## Mean nearest-neighbour distance of AuSn8Sb (C222) as a function of biaxial strain in the (001) plane

The mean nearest-neighbour distance of AuSn8Sb (C222) was to be brought to 2.8950 Å, within 0.0005 Å, by choice of the biaxial strain in the (001) plane. The runs used PET-OMAD-S in UPET. Runs were possible only at the following settings: -2.4, -1.6, -0.8 and 0 %.

At −2.4 %, the first run gave 2.8925 Å. The result up to this point was too low, and stretching a crystal usually moves its atoms apart. The search therefore went on with −0.8 %, which gave 2.8982 Å. A linear estimate from the last two runs put the target at about −1.70 %. The run was made at −1.6 %, the nearest available, and gave 2.8950 Å. This was close enough to 2.8950 Å, and the search was closed after three runs.